The aim of this part of the work was to locate the strain along [110] under uniaxial stress for which the minimum direct gap of RbCl (CsCl type) equals 7.869 eV within a tolerance of 0.005 eV. The calculations were carried out with G0W0@LDA in ABINIT. All calculations were performed on structures that had previously been relaxed with PBEsol. Since runs are possible only at 0, +1.2, +2.4 and +3.6 %, the answer is restricted to these values.

An initial calculation at +3.6 % yields 7.770 eV. The opening run used an extreme setting and fell short of the target. This left settings on only one side to test, so +2.4 % was tried next and yielded 7.800 eV.

From a linear estimate through the previous two runs, the target should lie at about −0.4 %. The closest setting that can be used is 0 %, and it gives 7.871 eV. This value lies within the tolerance, so the search was complete after three runs.

The runs described above are summarized in the following table in the sequence in which they were made.

```
strain (%)	minimum direct gap (eV)
3.6	7.770
2.4	7.800
0	7.871
```